The biaxial strain in the (100) plane is sought at which ZnAlInTe2S2 (C2) has a density of 4.710 g/cm³ within 0.007 g/cm³. Each run is a PBEsol calculation in GPAW. Settings other than -1.6, -0.8, 0, +0.8 and +1.6 % are not available.

The first run, at 0 %, gives 4.672 g/cm³. So far the value is too low, and stretching a crystal usually lowers its density. This points to -1.6 %, which gives 4.751 g/cm³. By a straight line through the last two results, the target lies at about -0.77 %. Run at the nearest setting, -0.8 %: 4.711 g/cm³. This meets the target within the tolerance, and no further runs are needed.